Calculations with rSCAN in VASP are used to search 11 crystals that contain selenium for one with a volume per atom of 18.30 Å³, within 0.40 Å³. Only one candidate is calculated at a time. Below, each candidate is listed together with its known mean atomic mass.

\begin{tabular}{lrr}
\hline
candidate & structure & mean atomic mass (u) \\
\hline
Be4Te3Se & P-43m & 62 \\
GeSb2Te2Se2 & R-3m & 104 \\
NiSe & NiAs type & 69 \\
Pb2SeS & P4/mmm & 131 \\
ZnSe & rock salt & 72 \\
SnSe & CsCl type & 99 \\
PdBiSe & P2\_13 & 131 \\
GeSnSeS3 & P1 & 61 \\
MgGeSeC & Pmm2 & 47 \\
Zn2Hg2Te2SeS & P3m1 & 112 \\
GeBi2Te2Se2 & R-3m & 129 \\
\hline
\end{tabular}

Among crystals that contain selenium, a higher mean atomic mass has mostly been found to go with a larger volume per atom. The choice of candidates is guided accordingly.

The search is begun with GeSnSeS3, for which 27.47 Å³ is obtained. Since the result exceeds the target, the next candidate should have a lower mean atomic mass. MgGeSeC is chosen (47 u), and 18.08 Å³ is obtained. The search is concluded here, as this crystal gives the required value.